Question: which biaxial strain in the (0001) plane gives Ti3CN2 (P-3m1) a mean nearest-neighbour distance of 2.126 Å, within 0.001 Å? It is answered by runs with CHGNet 0.3.0 in the chgnet package. The setting must be one of 0, +0.5, +1 and +1.5 %, as no other runs are possible.

To begin, +1 % is tried, giving 2.133 Å. Known from physics: stretching a crystal usually moves its atoms apart. With the current value too high, the search moves to +0.5 % and obtains 2.129 Å. From the last two runs, a linear estimate gives about +0.12 %. Of the settings available, 0 % is nearest: 2.126 Å. Here the result meets the target of 2.126 Å within the tolerance, and the search is finished.